Progress report: biaxial strain in the (10-10) plane and the strain normal to the plane of YSc4N5 (R-3m)

I am looking for the biaxial strain in the (10-10) plane at which the strain normal to the plane of YSc4N5 (R-3m) comes to −0.35 % (within 0.07 %), using PET-MAD-S 1.6 in UPET. I have set up calculations at -1.6, -0.8, +0.8 and +1.6 % only. Settings between these values are not possible.

I started at −1.6 %, which gives 0.68 %. The value so far was too high. Since a crystal that is stretched in a plane usually gets thinner across it, I moved to −0.8 %, on the side this points to, and obtained 0.33 %. Drawing a straight line through the last two results, I estimate the target at roughly +0.75 %. I ran the closest available setting, +0.8 %, and got −0.33 %. This result lies within the tolerance, and I ended the search at this point.